**Searching crystals of space group R3 for a given band gap**

Question: which of 14 crystals of space group R3 has a band gap of 0.88 eV, within 0.20 eV? The band gap is calculated with r2SCAN in VASP, one candidate at a time. Below is the formation energy for each candidate, taken from earlier calculations.

\begin{tabular}{lr}
\hline
candidate & formation energy (eV/atom) \\
\hline
MgCdWGeO6 & -1.9959 \\
Ni3PtSi4 & -0.3249 \\
Pt4Bi3Sb5 & -0.4268 \\
CuAuSn2 & -0.0614 \\
Pd4Sb4TeSe3 & -0.4239 \\
CsKPbH6O6 & -1.2610 \\
BaCaScNbO6 & -3.4225 \\
LuAl4In3O12 & -2.8182 \\
CsKSnH6O6 & -1.4384 \\
Hf2ZnCuO6 & -2.6695 \\
CsKGeH6O6 & -1.4232 \\
ScAl2GaSe6 & -1.0305 \\
LiTi2BiO6 & -2.6865 \\
Si5Sn3 & 0.3351 \\
\hline
\end{tabular}

Among crystals of space group R3, earlier results link the two properties. When the formation energy is higher, the band gap is mostly smaller. The choice follows this. CsKGeH6O6 is calculated first. It gives 4.59 eV. The last result is too high. So a crystal with a higher formation energy is next: CuAuSn2, with -0.0614 eV/atom. It gives 0.00 eV. By a linear estimate the target lies at a formation energy near -0.3225 eV/atom. Among those left, Ni3PtSi4 is closest (-0.3249 eV/atom). Its result: 0.00 eV. The value falls short. The choice moves to a lower formation energy: ScAl2GaSe6, at -1.0305 eV/atom. It gives 1.13 eV. Since the result is too high, the next candidate has a higher formation energy. This is Pt4Bi3Sb5, with -0.4268 eV/atom. Its result: 0.00 eV. After five runs, no crystal was found. The wanted crystal should have a formation energy from -1.0305 eV/atom to -0.4268 eV/atom. This follows from the results and from the rule that guided the search. None of the remaining candidates falls in that window. The nearest value came from ScAl2GaSe6: 1.13 eV.